There are 11 crystals of space group Amm2 to choose from, and the target is a density of states near the Fermi level of 0.369 states/eV per atom, within 0.020 states/eV per atom. Each candidate gets its own MS2 calculation in GPAW 26.7.0. The atoms sit where a prior relaxation with r2SCAN placed them. For every candidate, the mean atomic mass is known in advance, as follows.

```
candidate,mean atomic mass (u)
Ge7C,65.05
Y2Mg3Cd5,81.28
Si7C,26.08
GeSn,95.67
TaWMo,153.58
TiMoSi3Ge,50.12
VMoSi3Ge,50.63
WMoSi3Ge,72.78
ZrTiVSi3,45.71
TaReW,183.67
La2Mg3Cd5,91.28
```

Previous results offer a hint for crystals of space group Amm2: where the mean atomic mass is higher, the density of states near the Fermi level is mostly higher too.

1. Starting with Si7C, the calculation gives 0.040 states/eV per atom.
2. Below the target, then. Next in line is GeSn, chosen for its higher mean atomic mass of 95.67 u, and it gives 0.387 states/eV per atom.

This crystal fits, and the search ends here.